The aim is to find which of 11 crystals of four elements has a volume per atom of 15.3 Å³ to within 0.2 Å³. Candidates are taken one at a time and calculated with PBE+U in VASP 6.6.1.

Below are the candidates together with their known mean atomic mass.

| candidate | mean atomic mass (u) |
|---|---|
| Sr5V3Fe2O15 (P-3m1) | 37.70 |
| Na2LuCoF7 (Imma) | 37.53 |
| Ba2GaCoO5 (Ima2) | 53.70 |
| Cs2V2Al2O9 (P-1) | 37.71 |
| Mn3FeCo2O8 (R-3m) | 33.32 |
| Ca2MnP2O9 (C2/c) | 24.36 |
| Na4MnFe3O8 (P2/m) | 27.65 |
| LiCoCuF6 (Cmm2) | 27.05 |
| MnPdAs2O7 (C2/c) | 38.47 |
| FeSnP2O8 (P2_1/m) | 30.37 |
| Ba3Ti4Mn2O15 (C2/m) | 39.72 |

Earlier results suggest a useful rule for crystals of four elements: those with a higher mean atomic mass mostly have a larger volume per atom. The search followed this rule. The first candidate is Ba3Ti4Mn2O15, and its volume per atom comes out as 12.9 Å³. The result is below the target. We therefore pick Ba2GaCoO5, whose mean atomic mass is higher at 53.70 u, and obtain 15.3 Å³. That matches the target of 15.3 Å³, and the search stops after two runs.